We want to find the share of Ta replaced by Nb at which Ta (bcc) has a mean nearest-neighbour distance of 2.834 Å, to within 0.001 Å. The calculations are done with PBEsol in GPAW 26.7.0. No settings other than 0, 25, 50, 75 and 100 % can be used for a run.

We begin with 25 %, which yields 2.840 Å. The result lies above the target. Since one run gives no direction, we probe at 0 % and get 2.843 Å. A straight line through the last two runs reaches the target at about 75 %. The nearest available setting is 75 %, which gives 2.834 Å. The result is within the tolerance, which completes the search. In total we made three runs.